We searched for the share of Si replaced by Ge that brings the lattice parameter a of Si5C7 (Cm) to 12.9464 Å within 0.0900 Å, calculating each setting with PET-MAD-S 1.6 in UPET 0.3.1. Calculations are available only at 0, 40, 60, 80 and 100 %, so the answer is limited to these settings.

A first calculation at 80 % yields 13.3904 Å. Since the value is too high and one run cannot tell which way to go, we checked 60 % as well and found 13.2751 Å. A linear estimate from the last two runs points to about 3 %. We used 0 %, as near to this as possible, and found 12.7161 Å. From a straight line through the two latest points, the target should lie at about 25 %. The closest setting, 40 %, gives 13.1444 Å. The search ends without a match. The settings 0 % and 40 % are neighbours, and the target of 12.9464 Å falls between their results, yet both miss the tolerance. The closest result, 13.1444 Å, comes from 40 %. Interpolating linearly between the two suggests about 22 %.